I need the biaxial strain in the (0001) plane at which Si5PbN8 (R-3m) has a minimum direct gap of 0.824 eV, with a tolerance of 0.010 eV. To find it I ran LDA calculations in SIESTA at several settings. I did not relax the structures in this step. They had been relaxed with PBEsol beforehand. For this check, calculations are possible at 0, +1.5, +3 and +4.5 % only, and I cannot add intermediate settings.

Starting point: 0 %, with a result of 0.956 eV. The first run was at the end of the setting range, and its value was too high. With only one direction left, I moved to +3 %, which gave 0.829 eV. That is within tolerance, so I stopped there.